Locating the strain along [100] under uniaxial stress at which Sc4N3F3 (C2) reached the desired band gap

The search concerned Sc4N3F3 (C2): at which strain along [100] under uniaxial stress would its band gap be 2.02 eV, within 0.01 eV? It was carried out with PBE in SIESTA 5.4.2. Relaxation of the crystal structures had been carried out earlier, with PBEsol. No settings other than -2, -1, 0, +1 and +2 % could be used for the runs.

The first run, at 0 %, gave 1.89 eV. The value was too low. Since one run alone did not indicate the direction, a second one followed at +1 %, giving 1.83 eV.

A straight line through the two most recent runs met the target at roughly -2.2 %. Since -2 % was the nearest available setting, it was taken next. It gave 2.01 eV. This lay within the tolerance of the target, and the search ended there after three runs.